A screen of crystals that contain rubidium for a chosen maximum zone-centre phonon frequency without LO shift

Which of 11 crystals that contain rubidium has a maximum zone-centre phonon frequency without LO shift of 381 cm⁻¹, within 10 cm⁻¹? Candidates were calculated one after another with PET-OMAD-S in UPET.

Already known for all candidates, the mean atomic mass is shown below.

| candidate | mean atomic mass (u) |
|---|---|
| RbLiS (P4/nmm) | 41.5 |
| RbKH2 (P4/mmm) | 31.6 |
| RbYS2 (R-3m) | 59.6 |
| RbInTe2 (I4/mcm) | 113.9 |
| Rb2S (antifluorite) | 67.7 |
| Rb3I2Br (P4/mmm) | 98.4 |
| CsRbGeI3Br3 (C2) | 101.3 |
| RbLaCl4 (R-3m) | 61.0 |
| RbLuS2 (R-3m) | 81.1 |
| CsRbPbI5Br (Imm2) | 126.7 |
| CsRbIBr (P4/mmm) | 106.3 |

Earlier results for crystals that contain rubidium show that those with a higher mean atomic mass mostly have a lower maximum zone-centre phonon frequency without LO shift, and this trend guided the choice of candidates.

1. With CsRbGeI3Br3 as the first candidate, the maximum zone-centre phonon frequency without LO shift is 196 cm⁻¹.
2. The result falls short of the target. Moving to a lower mean atomic mass, we calculated Rb2S (67.7 u) and obtained 145 cm⁻¹.
3. Moving away from the target, the result of Rb2S shows that the mean atomic mass is not the only relevant factor. We continued with further candidates. With the value below the target, we turned to RbLiS, whose mean atomic mass is lower at 41.5 u, giving 382 cm⁻¹.

With this result within the tolerance, the crystal meets the target of 381 cm⁻¹, and no further candidates were examined.